This section describes a search for the biaxial strain in the (0001) plane at which the calculated volume per atom of NaScO2 (R-3m) equals 12.24 Å³ within 0.04 Å³. All runs used PBE as implemented in GPAW. Runs are available at -1.5, 0, +1.5 and +3 % and at no other settings.

We began at 0 %, which yields 11.96 Å³. Given that stretching a crystal usually gives it more volume, and that the value found so far is too low, the search continues at +3 %. The result there is 12.53 Å³. A straight line through the last two runs reaches the target at about +1.5 %. The nearest available setting is +1.5 %, which gives 12.24 Å³. This meets the target within the tolerance, and the search is therefore complete.